### Finding the biaxial strain in the (001) plane at which TiSi2 (Fddd) reaches a chosen product of resistivity and mean free path

Problem: at which biaxial strain in the (001) plane does the product of resistivity and mean free path of TiSi2 (Fddd) reach 11.99 ×10⁻¹⁶ Ω m², within 0.05 ×10⁻¹⁶ Ω m²? We answer this with r2SCAN calculations in the unnamed code. Calculations are available only at the following settings: -2, -1, 0, +1 and +2 %.

We begin at 0 % and obtain 12.25 ×10⁻¹⁶ Ω m². One run cannot show whether to increase or decrease the setting, and the value is too high. At +2 % we obtain 12.92 ×10⁻¹⁶ Ω m².

Drawing a straight line through the last two points gives an estimate of about -0.8 %. We run the nearest setting, -1 %, and get 12.02 ×10⁻¹⁶ Ω m². We have reached the target of 11.99 ×10⁻¹⁶ Ω m² within the tolerance, so we stop.